Goal: find the biaxial strain in its plane at which MoS2 (single layer) has a mean nearest-neighbour distance of 2.451 Å, within 0.002 Å. We use REBO calculations in LAMMPS 22 Jul 2025. The data set covers 0, +1, +2 and +4 % and no other settings.

We start at 0 %. This gives 2.444 Å. Because stretching a crystal usually moves its atoms apart, a value that is too low calls for a move to +1 %. The run with +1 % gives 2.452 Å. The result is within the tolerance, so no further run is needed.